A target band gap of 1.789 eV, with a tolerance of 0.050 eV, is set for MoS2 (R3m). The required number of layers is located by calculations with PBE+D2 in Quantum ESPRESSO. The crystal structures had been relaxed beforehand with PBE+D3(BJ). No settings other than 1, 2, 3 and 5 layers can be used for runs.

The first run, at 3 layers, gives 0.977 eV.

The value falls short of the target. Since the direction is not known from a single run, a second run is made at 1 layer, giving 1.786 eV.

The tolerance is met, and the search is concluded after two runs.